**The maximum zone-centre phonon frequency without LO shift of crystals of two elements and the search for a target value**

Sought: a crystal among 10 crystals of two elements with a maximum zone-centre phonon frequency without LO shift of 196.7 cm⁻¹, to within 20.0 cm⁻¹. Calculations use r2SCAN in VASP 6.6.1, one candidate after another.

The known mean atomic masses of the candidates are listed below.

| candidate | structure | mean atomic mass (u) |
|---|---|---|
| VO2 | rutile | 28 |
| MgIn2 | I4/mmm | 85 |
| TaO2 | P4_2/mnm | 71 |
| CoSi | C2/m | 44 |
| TiAu4 | I4/m | 167 |
| SrSi2 | P4_132 | 48 |
| CaCl2 | Pnnm | 37 |
| SrH2 | Pnma | 30 |
| PtPb | NiAs type | 201 |
| Ge5Sn3 | P-43m | 90 |

Among crystals of two elements, a higher mean atomic mass mostly goes with a lower maximum zone-centre phonon frequency without LO shift, according to earlier results. The choice of candidate follows this.

Ge5Sn3 comes first. Its maximum zone-centre phonon frequency without LO shift is 250.5 cm⁻¹.

That lies above the target. Choosing a higher mean atomic mass leads to TiAu4, at 167 u, which gives 203.9 cm⁻¹.

It is therefore the crystal that was sought, and no further candidates need checking.